Which of 10 crystals of four elements has a maximum zone-centre phonon frequency without LO shift of 619.3 cm⁻¹, within 10.0 cm⁻¹? The maximum zone-centre phonon frequency without LO shift is calculated for one candidate at a time with PET-MAD-S 1.6 in UPET. As a starting point, the table below gives the volume per atom of each candidate, taken from earlier calculations.

\begin{tabular}{lrr}
\hline
candidate & structure & volume per atom (Å³) \\
\hline
CdAg2SiSe4 & I-4 & 25.7 \\
Cu4TeSeS2 & P3m1 & 19.6 \\
Zr2Nb2CN & P4mm & 15.2 \\
MgSnCS & R3m & 20.5 \\
W3Mo3B2P2 & Amm2 & 12.8 \\
ZnCdPF & P-6m2 & 18.5 \\
K2MgCl2F2 & I4/mmm & 23.3 \\
Zn2Cd4Te5Se & Pmm2 & 31.8 \\
K3BiSbCl9 & P3m1 & 32.7 \\
K2TaVO6 & P4/mmm & 11.9 \\
\hline
\end{tabular}

In crystals of four elements, as earlier results show, those with a larger volume per atom mostly have a lower maximum zone-centre phonon frequency without LO shift. The search is directed accordingly.

Starting with Zr2Nb2CN, we obtain a maximum zone-centre phonon frequency without LO shift of 538.5 cm⁻¹. The value falls short of the target, so we turn to a smaller volume per atom and calculate K2TaVO6 (11.9 Å³), which yields 755.5 cm⁻¹. A straight line through the last two results puts the target at a volume per atom of about 14.0 Å³. Of the crystals left, W3Mo3B2P2 comes nearest, with 12.8 Å³, and gives 641.5 cm⁻¹. For the wanted crystal, the guiding rule and the computed results point to a volume per atom in the range from 12.8 Å³ to 15.2 Å³. None of the candidates not yet tried lies within that range, and so the search stops after the three runs. The nearest value we obtained was 641.5 cm⁻¹, for W3Mo3B2P2.